## Adjustment of biaxial strain in the (010) plane to reach a target in-plane stress in VOF3 (P2_1/c)

Calculations with PBE+D3(BJ) in VASP are used to find the biaxial strain in the (010) plane at which the in-plane stress of VOF3 (P2_1/c) comes to −0.65 GPa, to within 0.06 GPa. Calculations are available only at -1.5, -0.75, +0.75 and +1.5 %.

Initially, a run is made at −0.75 %. It returns −0.32 GPa.

So far the result is too high. It is known that more stretching needs more tensile stress. The search therefore moves to −1.5 %, and the result there is −0.67 GPa.

This is within the tolerance of the target, and the search ends here.

By interpolation between the runs, the exact target of −0.65 GPa would correspond to about −1.457 %.